We determine, with SevenNet-l3i5+D3(BJ) calculations in SevenNet, the biaxial strain in the (10-10) plane that brings the in-plane stress of WS2 (R3m) to 2.13 GPa within 0.20 GPa. The available settings are limited to -2, -1, +1 and +2 %.

At -2 %, the first run yields -2.62 GPa. It is known that more stretching needs more tensile stress. With the value so far too low, the search moves to -1 %, which yields -1.26 GPa. The change was in the right direction, though too small, so +2 % is tried next, with 2.14 GPa. This run is within the tolerance, and the search concludes after three runs.